Exercise: at which biaxial strain in the (0001) plane does the band gap of Ga4Se3S (P3m1) reach 1.054 eV, within 0.040 eV? Calculations with LDA in GPAW 26.7.0 with local orbitals answer this. Before these calculations, the crystal structures were relaxed with r2SCAN+D3(BJ). The search is restricted to -4.5, -3, -1.5 and 0 %, since no other settings can be run.

The first run, at 0 %, gives 0.724 eV. The first run, at an end of the range, falls short, so the remaining candidates all lie on one side of it. The next, -3 %, yields 1.392 eV. A linear estimate gives about -1.5 %. The nearest setting that can be run is -1.5 %. It gives 1.077 eV. The result meets the target 1.054 eV within the tolerance, so no further run is needed.